Using PBEsol in the unnamed plane-wave code, the elastic constant C11 was computed candidate by candidate to find, among 11 crystals of space group P3m1 that contain carbon, one at 474.53 GPa within 10.00 GPa.

Prior calculations supplied the volume per atom for the candidates, which is tabulated as follows.

| candidate | volume per atom (Å³) |
|---|---|
| TiV3Al2C2 | 12.1 |
| TaMoAsC | 13.3 |
| Ta3NbC2 | 13.7 |
| Zr2MoC2N | 11.6 |
| TiNb4CN4 | 10.6 |
| SiPbC2 | 14.0 |
| TaMo2CN2 | 10.3 |
| ZrAl2W3C2 | 13.9 |
| Zr2HfC2N | 12.3 |
| Si2Ge3C | 17.9 |
| AlWAsC | 15.8 |

For crystals of space group P3m1 that contain carbon, earlier results indicated that the elastic constant C11 was mostly lower when the volume per atom was larger. The choice of candidates followed this trend.

For TiV3Al2C2, calculated first, the elastic constant C11 came out as 345.61 GPa.

The value lay below the target, and the search moved to a smaller volume per atom. The candidate TaMo2CN2, with a volume per atom of 10.3 Å³, gave 642.36 GPa.

A straight line through the last two results placed the target at a volume per atom of about 11.3 Å³. Of the remaining candidates, Zr2MoC2N came closest, with 11.6 Å³, and gave 479.96 GPa.

The search among crystals ended here, as this candidate matched the target within the tolerance.